Exercise: searching crystals of the CdI2 type for a wanted maximum zone-centre phonon frequency without LO shift

We have 9 crystals of the CdI2 type. We look for one with a maximum zone-centre phonon frequency without LO shift of 136.7 cm⁻¹, within 10.0 cm⁻¹. Each candidate is calculated separately with rev-vdW-DF2, using CP2K.

Start with what is known. Earlier calculations give the following volumes per atom for the candidates.

| candidate | volume per atom (Å³) |
|---|---|
| IrSe2 | 20.2 |
| Ta2C | 13.7 |
| NiTe2 | 23.7 |
| VS2 | 16.8 |
| NbSe2 | 22.0 |
| PtTe2 | 26.3 |
| BaSn2 | 36.6 |
| NbS2 | 19.2 |
| PdTe2 | 25.8 |

Among crystals of the CdI2 type, a larger volume per atom mostly goes with a lower maximum zone-centre phonon frequency without LO shift. This is known from earlier results, and it guides our choice.

Start with NiTe2. Its maximum zone-centre phonon frequency without LO shift is 210.6 cm⁻¹. Too high. We move to a larger volume per atom and choose PtTe2 (26.3 Å³). This gives 164.5 cm⁻¹. The value exceeds the target. Next is BaSn2, with a larger volume per atom, namely 36.6 Å³. The calculation gives 142.5 cm⁻¹. This is the crystal sought. We found it after three runs.